Using LDA in Quantum ESPRESSO 7.5, we calculate the lattice parameter a of 11 crystals with the Heusler structure one at a time until one comes to 5.891 Å, within 0.030 Å. As a guide, the following table lists the mean atomic mass of each candidate, which is known beforehand.

| candidate | mean atomic mass (u) |
|---|---|
| ScAlAu2 | 116.47 |
| MnFe2Ge | 59.81 |
| NiCu2Sn | 76.12 |
| Al2CuAg | 56.34 |
| MgScAu2 | 115.80 |
| VMn2Al | 46.95 |
| ScGaNi2 | 58.02 |
| LiAg2Ge | 73.83 |
| ZrInCu2 | 83.28 |
| ScAlPd2 | 71.19 |
| TaInNi2 | 103.29 |

We choose with a rule drawn from earlier results for crystals with the Heusler structure: a higher mean atomic mass mostly means a larger lattice parameter a.

We start with MgScAu2, whose lattice parameter a comes out as 6.527 Å. To bring the value down, we pick MnFe2Ge, whose mean atomic mass of 59.81 u is lower. This yields 5.559 Å. A straight line through the last two results puts the target at a mean atomic mass of about 79.01 u. Of the candidates left, NiCu2Sn comes nearest (76.12 u), and it gives 5.906 Å. Since the result lies within the tolerance, this is the crystal sought and no further candidates need checking.